### Search for the share of In replaced by Sc that gives AlGa4In3As8 (Pm) a target band gap

At which share of In replaced by Sc does AlGa4In3As8 (Pm) have a band gap of 0.807 eV? A deviation of up to 0.040 eV is accepted. The search uses evGW@r2SCAN calculations run in VASP 6.6.1. Structures were not relaxed in this step. They had been relaxed beforehand with HSE06. Runs are possible only at the following settings: 0, 33.3, 66.7 and 100 %.

At 100 %, the first run gives 1.634 eV. Run 1 used the outermost setting. The value was above the target. Settings past this end do not exist. The search therefore continues inward with 33.3 %. This run gives 1.044 eV. A straight line through the last two runs reaches the target at about 7 %. The nearest available setting is 0 %. It gives 0.781 eV. This matches the target of 0.807 eV closely enough. The search ends.